Using the unnamed code with r2SCAN+rVV10, I determine which of 11 sulfur-doped crystals has a substitution energy of 6.750 eV, to within 0.200 eV, by calculating one candidate after another.

Before starting, I collect the known change in volume per atom of each candidate from earlier calculations in a table.

```
candidate	crystal structure	defect	change in volume (%)
LiCl	Immm	S-doped, +1.5% biaxial strain in the (110) plane, cell of 54 atoms	-0.333
ScVO4	I4_1/amd	S-doped, cell of 36 atoms	3.254
BaTiO3	Amm2	S-doped, cell of 40 atoms	4.088
WMo2Te4Se2	P3m1	S-doped, cell of 63 atoms	-0.550
Ta4NbC4	I4/m	S-doped, cell of 36 atoms	2.218
BaGeB2O6	R-3	S-doped, cell of 40 atoms	3.235
RuO2	Pa-3	S-doped, cell of 48 atoms	1.888
CaV2O5	Pmmn	S-doped, cell of 32 atoms	3.622
ThSeO	P4/nmm	S-doped, cell of 24 atoms	-0.824
Ca2SiO4	I4/mmm	S-doped, cell of 35 atoms	6.020
Ti2O	CdI2 type	S-doped, cell of 27 atoms	3.785
```

Among sulfur-doped crystals, a larger change in volume per atom has mostly gone with a higher substitution energy in earlier results. I let this guide my choice.

The first candidate is S-doped CaV2O5, which gives 3.172 eV. The value is below the target. I move to S-doped Ca2SiO4, whose change in volume per atom is larger (6.020 %), and obtain 6.626 eV. With this crystal the target is met, and I end the search after two runs.